An ionisation energy of 6.14 eV, within 0.10 eV, is sought among 13 films with (10-10) faces, calculating the candidates one by one with r2SCAN in VASP. For each candidate the band gap is known from earlier calculations and appears in the following table.

| candidate | crystal structure | film | band gap (eV) |
|---|---|---|---|
| ZrSiC2(10-10) | P6_3mc | 14.2 Å | 0.25 |
| HgSe(10-10) | P3_121 | 6.2 Å | 1.28 |
| CsCdBr3(10-10) | P6_3/mmc | 19.8 Å | 3.66 |
| BeS(10-10) | wurtzite | 17.7 Å | 4.00 |
| CsICl2(10-10) | R-3m | 3.6 Å | 3.24 |
| MgZnSe2(10-10) | R-3m | 6.6 Å | 0.58 |
| GeSn(10-10) | wurtzite | 11.2 Å, H-capped | 0.68 |
| MgS(10-10) | P6_3mc | 3.5 Å | 1.58 |
| ZnSe(10-10) | wurtzite | 10.4 Å | 2.23 |
| Mg2SnS3(10-10) | P-3m1 | 16.4 Å | 1.16 |
| AlGa5N6(10-10) | P31m | 4.8 Å | 1.72 |
| AlInCu2O4(10-10) | P-3m1 | 13.3 Å | 0.64 |
| SiGe(10-10) | P6_3mc | 10.2 Å, H-capped | 0.96 |

Earlier results for films with (10-10) faces show that those with a larger band gap mostly have a higher ionisation energy. The choice of candidate follows this rule.

For Mg2SnS3(10-10), the first candidate, the ionisation energy comes out as 4.06 eV. This result is too low, so a crystal with a larger band gap is taken next: CsCdBr3(10-10), with a band gap of 3.66 eV. It gives 6.08 eV. The crystal sought is thus found, its value meeting the target of 6.14 eV within the tolerance.